# Finding a crystal with a given Debye temperature among crystals of three elements

This page records a search among 11 crystals of three elements for a Debye temperature of 222.99 K, with a tolerance of 20.00 K. Each candidate is calculated in turn with PET-MAD-S 1.6 in UPET 0.3.1.

We already have the mean nearest-neighbour distances of all the candidates from earlier work:

```
candidate  structure  mean nearest-neighbour distance (Å)
Ti2VC3          Immm                                2.125
CsRb3Au4       Im-3m                                3.571
Zn2TeSe         R-3m                                2.732
Li4Br3Cl       Pm-3m                                2.693
NbMoTe3       P2_1/m                                2.725
HfWO4         P2_1/c                                2.001
Tl3S3N           R3m                                2.318
Nb2BP       P6_3/mmc                                2.356
Hf3Si3N8        R-3m                                1.883
Li2PbF6         P321                                2.001
Al4GaAs5         I-4                                2.458
```

For crystals of three elements, previous results suggest that the Debye temperature is usually lower when the mean nearest-neighbour distance is larger. This steers the search.

Starting with Nb2BP, the result is 606.39 K. The result is too high. Choosing a larger mean nearest-neighbour distance, we take NbMoTe3, whose mean nearest-neighbour distance is 2.725 Å, and get 232.56 K. This crystal is the one sought, which ends the search after two runs.